We want to find the biaxial strain in the (10-10) plane at which C (P6_3/mmc) has a minimum direct gap of 7.43 eV, within 0.01 eV. To find it, we use calculations with non-SCC DFTB, carried out in DFTB+. Calculations are available only at the following settings: -4.5, -3, -1.5 and 0 %.

At 0 %, the first calculation gives 7.50 eV.

Since the first run already sat at one end of the range of settings and its value was too high, the remaining candidates all lie on one side of it. Of these, -1.5 % comes next, and it gives 7.43 eV.

With this, the target of 7.43 eV is met within the tolerance, and the search is complete.